Finding the biaxial strain in its plane at which MoSeS (single layer) reaches a chosen band gap

The aim here is to find the biaxial strain in its plane at which the band gap of MoSeS (single layer) reaches 1.34 eV, within 0.03 eV. This is done with calculations using PBE in Quantum ESPRESSO 7.5. No settings other than -1, 0, +1 and +2 % can be used in the calculations.

Starting at 0 %, the calculated value is 1.57 eV. This is too high, and one run alone does not show which way to go, so a second run is made at −1 %. It gives 1.68 eV. A linear estimate from the last two runs gives about +2.1 %. The next run is therefore made at +2 %, the nearest available setting, and gives 1.15 eV. From the last two runs, a straight line would reach the target near +0.9 %. Since the nearest available setting is +1 %, the next run uses it and gives 1.35 eV. This is within the tolerance of the target, so the search ends here.

Below, the runs are shown together in one table, in the same order as they were carried out.

| strain (%) | band gap (eV) |
|---|---|
| 0 | 1.57 |
| −1 | 1.68 |
| 2 | 1.15 |
| 1 | 1.35 |